Target mean nearest-neighbour distance of AlP (zinc blende) and the corresponding strain along [111] under uniaxial stress

A mean nearest-neighbour distance of 2.3818 Å, within 0.0008 Å, was sought for AlP (zinc blende) by varying the strain along [111] under uniaxial stress. All runs were performed with PBEsol in SIESTA. The settings available for the runs are limited to -1, 0, +1 and +2 %.

At 0 %, the first calculation yielded 2.3799 Å. Because stretching a crystal usually moves its atoms apart, a value that is too low indicates on which side the next setting should lie. Accordingly, +2 % was tried, with a result of 2.3841 Å. By a linear estimate, the target is reached at about +0.9 %. The run at the nearest setting, +1 %, yielded 2.3820 Å. This result is within the tolerance, so the search was concluded.

The runs described above are listed in the following table in the order in which they were performed.

<table>
<tr><th>strain (%)</th><th>mean nearest-neighbour distance (Å)</th></tr>
<tr><td>0</td><td>2.3799</td></tr>
<tr><td>2</td><td>2.3841</td></tr>
<tr><td>1</td><td>2.3820</td></tr>
</table>